**Finding the pressure that gives AlB7N8 (Imm2) a chosen minimum direct gap**

The question now is at which pressure the minimum direct gap of AlB7N8 (Imm2) reaches 2.543 eV, to within 0.007 eV. I answer it with PBE+D3(BJ) calculations in VASP 6.6.1. I can only run the calculation at 0, 1.5, 3 and 6 GPa, so I will restrict the search to these settings.

At 0 GPa I obtain 2.643 eV. My first run used a setting at one end of the range, and the value came out too high. That leaves settings on one side only, so I try 1.5 GPa next, which gives 2.577 eV.

The value moved towards the target without reaching it, so I go further, to 3 GPa. It gives 2.546 eV. This is close enough to the target of 2.543 eV, and the search ends after three runs.